The biaxial strain in the (0001) plane giving a volume per atom of 25.852 Å³ ± 0.040 Å³ for TiMoTe4 (P-3m1) is sought. Runs are made with rev-vdW-DF2 in VASP. Runs are possible only at the following settings: -3, -2, -1 and 0 %.

Starting at 0 %, a value of 26.118 Å³ is found. Result so far: too high. It is known that stretching a crystal usually gives it more volume. Accordingly, -2 % was run next and gave 25.565 Å³. The linear estimate is about -1.0 %. Nearest setting: -1 %. Result: 25.845 Å³. This meets the target of 25.852 Å³ within the tolerance. No further runs were made.